Which of these 11 crystals that contain scandium reaches a maximum zone-centre phonon frequency without LO shift of 621.38 cm⁻¹, within 20.00 cm⁻¹? Candidates are calculated singly with PET-OMat-S in UPET 0.3.1. Start from bulk modulus, known for each candidate from earlier calculations.

| candidate | structure | bulk modulus (GPa) |
|---|---|---|
| YScAlN3 | Cm | 160.22 |
| Sc5InN6 | R32 | 154.66 |
| ScVC2 | R-3m | 221.14 |
| ScVInC | P-6m2 | 102.90 |
| CaLuScTe2Se2 | P2/m | 38.75 |
| Sc5AlN6 | P31m | 158.40 |
| ScVSi2 | Pmn2_1 | 128.78 |
| ScIn3C3 | P-6m2 | 80.45 |
| ScTaB2 | Pmn2_1 | 185.46 |
| ScBiN2 | C2/m | 132.45 |
| ScN | rock salt | 195.78 |

Use the trend found earlier for crystals that contain scandium: a higher bulk modulus mostly means a higher maximum zone-centre phonon frequency without LO shift. Candidate 1 is YScAlN3, which gives 679.24 cm⁻¹. Since the value is too high, ScBiN2 follows, its bulk modulus being lower at 132.45 GPa. It yields 517.55 cm⁻¹. By a straight line through the last two points, the target needs a bulk modulus near 150.28 GPa. Sc5InN6, with 154.66 GPa, is closest among the rest and yields 615.69 cm⁻¹. The search ends here: this crystal is the one sought, after three runs.